Determination of the strain along [001] under uniaxial stress at which ZrHfO4 (P-4m2) attains a specified static permittivity

The strain along [001] under uniaxial stress at which the static permittivity of ZrHfO4 (P-4m2) reaches 55, within 1, is sought. It is determined by calculations with PBEsol in VASP. The available settings are restricted to -3, -2, -1 and 0 %.

The initial run is carried out at -3 % and gives 42. The first run was made at an extreme of the available settings, and the value obtained was too low. Only the settings on one side therefore remain, and -2 % is taken next. It gives 46. From a straight line through the two latest points, the target is expected at about +0.2 %. A run at 0 %, the nearest possible setting, gives 55. With this result inside the tolerance, the search is complete after three runs.